This search asks at which pressure ScPdSb (half-Heusler) reaches a volume per atom of 19.69 Å³, within 0.04 Å³. GPAW with LDA supplies the values. Only the settings 0, 1.5, 3 and 6 GPa are available for a run, and the search stays within them.

At 0 GPa, the first calculation yields 20.14 Å³. At this point the value is too high. The next run uses 3 GPa, because pressure lowers the volume per atom, and it gives 19.67 Å³.

This lies within the tolerance, so the search stops after two runs. Exactly 19.69 Å³ would correspond to about 2.87 GPa, interpolating between the runs.